Screening crystals of space group Amm2 that contain chlorine for a specified formation energy

The task is to find, among 11 crystals of space group Amm2 that contain chlorine, a crystal with a formation energy of -0.2996 eV/atom within 0.0700 eV/atom. We use PET-MAD-S 1.6 in UPET and treat the candidates one by one.

For each candidate, the volume per atom is already known from previous calculations. The table collects these values.

| candidate | volume per atom (Å³) |
|---|---|
| Ag2BrCl | 22.16 |
| Li5PS4Cl2 | 18.46 |
| In5PS4Cl2 | 28.34 |
| CsRbSr2Cl6 | 33.43 |
| Ag5PS4Cl2 | 21.55 |
| Cs2Pb2Br3Cl3 | 37.77 |
| CsPbCl3 | 35.59 |
| CsK2NaCl4 | 32.88 |
| Cu2BrCl | 17.81 |
| Cs2Sn2Br3Cl3 | 36.82 |
| K5PS4Cl2 | 30.51 |

The choice of the next candidate follows a trend seen in earlier results for crystals of space group Amm2 that contain chlorine: a larger volume per atom mostly comes with a lower formation energy.

The search starts with Ag5PS4Cl2. Its formation energy is -0.4188 eV/atom. Since the result falls short of the target, the next candidate has a smaller volume per atom. We take Li5PS4Cl2 (18.46 Å³) and find -1.4256 eV/atom. Against the rule of thumb, the result for Li5PS4Cl2 moves away from the target. The volume per atom is thus only part of the picture, and we go on. Since the result falls short of the target, the next candidate has a smaller volume per atom. We take Cu2BrCl (17.81 Å³) and find -0.3189 eV/atom. Here the result agrees with the target of -0.2996 eV/atom, which identifies this crystal as the one sought.